We want to find the thickness of a film with (010) faces that brings the density of states near the Fermi level of NbMo (Cmmm) to 0.854 states/eV per atom, with a tolerance of 0.020 states/eV per atom, using PBE calculations in GPAW. We are restricted to the settings 6.9, 9.2, 11.5 and 13.8 Å, and no other runs can be performed.

Starting at 6.9 Å, we find 1.140 states/eV per atom. The value from the first run, made at an extreme setting, is too high. Because no setting lies further out on that side, the search must turn toward the others, and the next run, with 9.2 Å, gives 0.911 states/eV per atom. The last step went the right way but not far enough, so we continue further to 11.5 Å. This gives 0.862 states/eV per atom. This falls within the tolerance, and with it the search ends after three runs in all.